Which biaxial strain in the (0001) plane gives Pb3Se2S (P-3m1) an in-plane stress of 0.80 GPa, within 0.10 GPa? To find out, we ran PBEsol calculations in GPAW at several settings. The available settings for this search are -1.5, -0.75, +0.75 and +1.5 %, so the answer has to be taken from these alone.

Starting at +0.75 %, we obtain 0.57 GPa.

With the value too low, the choice of the next setting follows from the fact that more stretching needs more tensile stress. Accordingly, +1.5 % is tried next, and it yields 1.11 GPa. No setting among those available is within the tolerance. The results for the neighbouring settings +0.75 % and +1.5 % enclose the target of 0.80 GPa, and the nearer one is +0.75 % with 0.57 GPa. If the result varies linearly between them, the target corresponds to about +1.07 %.